Our target is a volume per atom of 20.52 Å³, within 0.80 Å³, among 12 crystals that contain gallium. Candidates are calculated one at a time with PBE in VASP. We start from the mean atomic mass, known in advance for all candidates:

```json
[
  {"candidate": "GaAs3 (P4mm)", "mean atomic mass (u)": 73.62},
  {"candidate": "Ga4AsN3 (P-43m)", "mean atomic mass (u)": 49.48},
  {"candidate": "Ga2P (I4/mmm)", "mean atomic mass (u)": 56.81},
  {"candidate": "GaC (rock salt)", "mean atomic mass (u)": 40.87},
  {"candidate": "Ga2O3 (P-3m1)", "mean atomic mass (u)": 37.49},
  {"candidate": "Ga6H (I-4)", "mean atomic mass (u)": 59.91},
  {"candidate": "GaH (I-43d)", "mean atomic mass (u)": 35.37},
  {"candidate": "GaCo (P6/mmm)", "mean atomic mass (u)": 64.33},
  {"candidate": "Ga2SnTe2 (P-3m1)", "mean atomic mass (u)": 102.67},
  {"candidate": "GaSiP (P4/nmm)", "mean atomic mass (u)": 42.93},
  {"candidate": "Ga2BAs3 (P-3m1)", "mean atomic mass (u)": 62.50},
  {"candidate": "Al2Ga3Sb5 (I-4m2)", "mean atomic mass (u)": 87.19}
]
```

We are guided by earlier results for crystals that contain gallium, in which a higher mean atomic mass mostly came with a larger volume per atom.

1. Calculating Al2Ga3Sb5 first, we find a volume per atom of 30.07 Å³.
2. This is too high, so we turn to a crystal with a lower mean atomic mass: Ga6H, whose mean atomic mass is 59.91 u. It gives 16.95 Å³.
3. Following a straight line through the previous two results, the target lies at a mean atomic mass of about 67.33 u. We therefore take GaCo, whose mean atomic mass of 64.33 u is closest among the rest, and obtain 14.50 Å³.
4. GaCo does not follow the rule of thumb: its result lies further from the target, so the mean atomic mass is not the whole story. The search continues. To bring the result up, we pick a crystal with a higher mean atomic mass, namely GaAs3 (73.62 u), and obtain 20.54 Å³.

This is close enough to 20.52 Å³ to satisfy the tolerance, and we take this crystal as the result.